Tuning the density of states near the Fermi level of Pd2Si (antifluorite) by biaxial strain in the (001) plane

The biaxial strain in the (001) plane required for Pd2Si (antifluorite) to have a density of states near the Fermi level of 0.484 states/eV per atom, within a tolerance of 0.006 states/eV per atom, is found through a series of LDA calculations in FLEUR MaX-R8.1. The calculations start from structures that had already been relaxed with PBEsol. Runs can be carried out at 0, +0.5, +1 and +1.5 %, and at no other setting.

A first calculation at +0.5 % yields 0.532 states/eV per atom.

This value is too high, and a single run does not show which direction to take, so a second run is made at +1 %. It gives 0.485 states/eV per atom. This satisfies the tolerance, which concludes the search.